Searching crystals of two elements for a chosen Drude plasma energy

Our target is a Drude plasma energy of 4.2 eV, with a tolerance of 0.2 eV, somewhere among 9 crystals of two elements. We calculate the candidates one by one with LDA in FLEUR. We did not relax the structures with the same method: that step was done with PBEsol.

Earlier calculations have already provided the Fermi velocity of these candidates. They are listed here.

| candidate | structure | mean Fermi velocity (×10⁵ m/s) |
|---|---|---|
| ZrH2 | I4/mmm | 4.52 |
| SnSb | rock salt | 13.52 |
| MoC | WC type | 5.65 |
| ZrN | rock salt | 10.43 |
| TiAl | P4/mmm | 3.70 |
| LaZn | CsCl type | 4.28 |
| BaZn | CsCl type | 6.34 |
| AlCu | WC type | 8.51 |
| NbC | rock salt | 8.16 |

For crystals of two elements, earlier results suggest that the Drude plasma energy is mostly higher when the Fermi velocity is higher. The choice of candidates follows this trend.

The first candidate is SnSb, and its Drude plasma energy comes out as 9.0 eV. The target lies below this result, so the search continues with MoC, which has a lower Fermi velocity of 5.65 ×10⁵ m/s. It yields 4.3 eV. With 4.3 eV, MoC meets the target. In total we needed two runs.